At which pressure does the Young's modulus of Pd (fcc) come to 101.0 GPa, within 1.0 GPa? We answer this with PET-OMAD-S calculations in UPET. Runs are available at 0, 2, 4, 6 and 8 GPa and at no other setting.

Our first run uses 0 GPa and returns 92.2 GPa. Because the first run sits at an extreme setting and falls short of the target, every remaining candidate lies on one side of it. The next run uses 4 GPa and yields 108.0 GPa.

A straight line through the last two runs reaches the target at about 2.2 GPa. The nearest available setting, 2 GPa, gives 100.5 GPa. This falls inside the tolerance, and no further run is needed.

We collect all runs in the following table, in the order in which they are made.

| pressure (GPa) | Young's modulus (GPa) |
|---|---|
| 0 | 92.2 |
| 4 | 108.0 |
| 2 | 100.5 |